This entry records a search among 12 crystals that contain rhenium for one with a density of 13.735 g/cm³, to within 0.500 g/cm³. Candidates are calculated one after another using LDA in VASP 6.6.1.

The candidates and their known values of the mean atomic mass are listed below.

```
candidate  structure  mean atomic mass (u)
Re2Se3S         P3m1                106.90
Mn3Re3Sn2         Pm                120.11
AlRe3          Fm-3m                146.40
TiFeCoRe        P4mm                 87.21
ReWO6         P4/mmm                 58.26
AlRe2B2         Cmmm                 84.20
Ba2HfReO6     P4/mmm                 73.54
NbRe5           Cmmm                170.66
ScTaV2Re2       Imm2                116.70
TaRe            Cmmm                183.58
V2AlRe       Heusler                 78.77
NbReWSnS8       Pmm2                 69.85
```

Earlier results for crystals that contain rhenium show that those with a higher mean atomic mass mostly have a higher density. This trend guides the choice of candidates here. For NbReWSnS8, the first candidate, the calculation gave 6.298 g/cm³. As the value is too low, the search moved to a higher mean atomic mass, choosing AlRe3 (146.40 u). The calculation gave 17.153 g/cm³. Drawing a straight line through the previous two results pointed to a mean atomic mass of about 122.30 u. Among those left, Mn3Re3Sn2 (120.11 u) was closest. Its result was 14.066 g/cm³. The result matches the target of 13.735 g/cm³, so this is the crystal that was looked for. The search took three runs.